This section follows a search for the biaxial strain in the (001) plane at which the in-plane stress of ZrNb3Si2Ge2 (Pmm2) equals −2.78 GPa within 0.50 GPa, using PBEsol in VASP. We cannot choose the setting freely, because runs are possible only at -1.6, -0.8, +0.8 and +1.6 %.

We start at −1.6 % and obtain −5.61 GPa. Our current result is too low. We know from physics that more stretching needs more tensile stress. This points to −0.8 % as the next setting, and the calculation gives −2.80 GPa. Since this lies within the tolerance, no further runs are needed. In total the search took two runs.